A maximum atomic spin moment of 3.1 μB, within 0.1 μB, is the target for a search among 13 films that contain nickel. Each candidate is calculated in turn with PBE in SIESTA. Listed below is the density of states near the Fermi level of every candidate, as known from earlier calculations.

| candidate | crystal structure | film | DOS within 0.2 eV of the Fermi level (states/eV per atom) |
|---|---|---|---|
| MnNi2Si(110) | Heusler | 4.0 Å | 0.606 |
| MnNi2Ge2(001) | Cmcm | 5.0 Å | 1.038 |
| Ni3Pt(111) | Cu3Au type | 4.2 Å | 1.861 |
| Fe5Ni7Ru2(001) | – | 9 Å, Ru at the surface | 1.224 |
| Mn2Fe5Ni7(001) | – | 9 Å, Mn at the surface | 1.002 |
| FeNi(101) | P4/mmm | 4.1 Å | 1.142 |
| Ni2PdPt(110) | Pmmm | 8.7 Å | 1.642 |
| Fe4Ni(110) | I4/m | 9.0 Å | 1.095 |
| MnFe2Ni(110) | Pmmm | 4.1 Å | 1.148 |
| FeNi3(100) | Pmmn | 4.1 Å | 1.282 |
| Ni2Cu3(111) | – | 10 Å, Ni at the surface | 1.003 |
| FeCoNi(11-20) | P3m1 | 4.0 Å | 1.017 |
| Ni4Pd(10-11) | R-3m | 8.9 Å | 1.658 |

The choice is guided by earlier results for films that contain nickel, in which a higher density of states near the Fermi level mostly came with a smaller maximum atomic spin moment. The first candidate is MnFe2Ni(110), with a calculated maximum atomic spin moment of 3.9 μB. With the result too high, FeNi3(100) is calculated next, as its density of states near the Fermi level of 1.282 states/eV per atom is higher. The value obtained is 3.1 μB. The target of 3.1 μB is met, so this is the crystal that was looked for.